Using VASP with PBE+D3, I searched for the biaxial strain in the (0001) plane at which the mean nearest-neighbour distance of AlBPN (P-6m2) comes to 1.854 Å, within 0.004 Å. For this check, the available settings are -2, -1, 0, +1 and +2 %, so the answer has to come from one of those.

First run at -2 %: 1.789 Å. The value so far is too low. Since stretching a crystal usually moves its atoms apart, the next run goes to -1 %, which gives 1.807 Å. Drawing a straight line through the last two results puts the target near +1.6 %. I ran the nearest setting, +2 %, and got 1.862 Å. Since the target falls between -1 % and +2 %, I tried +1 % in between and got 1.844 Å. Neither +1 % nor +2 % gets within the tolerance, although the target of 1.854 Å lies between their results and the two settings are neighbours. Closest result: 1.862 Å, from +2 %. By linear interpolation the target corresponds to about +1.6 %.